The volume per atom of GaB3P2N2 (Imm2) was to be brought to 14.01 Å³, within 0.01 Å³, by choice of the biaxial strain in the (010) plane. The runs used GFN1-xTB in tblite 0.8.0. Runs were possible only at the following settings: -0.8, 0, +0.8 and +1.6 %.

A first run at +0.8 % gave 14.07 Å³. The value so far was too high. Since stretching a crystal usually gives it more volume, the next run used 0 %, which gave 14.02 Å³. This was close enough to 14.01 Å³, and the search was closed after two runs.